Among 13 films that contain phosphorus, we look for one with an electron affinity of 5.08 eV, within 0.08 eV. We calculate candidates one by one with LAK in VASP 6.6.1. All structures here are relaxed beforehand with r2SCAN.

We already know the band gap of each candidate from previous calculations. The values are as follows.

```
candidate          crystal structure    film  band gap (eV)
Al2PN(11-20)                    P3m1   5.2 Å          2.027
GaBP2(11-20)                     R3m   7.1 Å          1.193
AlPO4(110)                    C222_1  10.2 Å          5.911
Al5As3P2(11-20)                  R3m   7.9 Å          1.845
CaCd2P2(11-20)                 P-3m1   8.5 Å          1.236
Al2GaAs2P(11-20)                P3m1   7.9 Å          1.738
GaP(110)                 zinc blende   7.7 Å          1.781
Sr3P4(010)                      Fdd2  12.9 Å          1.278
AlInSbP(11-20)                  P3m1   4.2 Å          2.041
Al2GaIn2P5(11-20)                R3m   6.0 Å          1.076
AlGaIn3P5(11-20)                 R3m   8.1 Å          1.938
OsP2(010)                       Pnnm   8.8 Å          0.418
HgP4(010)                     P2_1/c  15.6 Å          0.902
```

Earlier results on films that contain phosphorus point to a trend: where the band gap is larger, the electron affinity is mostly smaller. This trend guides the choice.

Our first choice, GaP(110), yields 3.99 eV. We need a higher value, so we choose OsP2(010), with a smaller band gap of 0.418 eV. Its result is 5.08 eV. This is the crystal we are looking for, so the search stops here.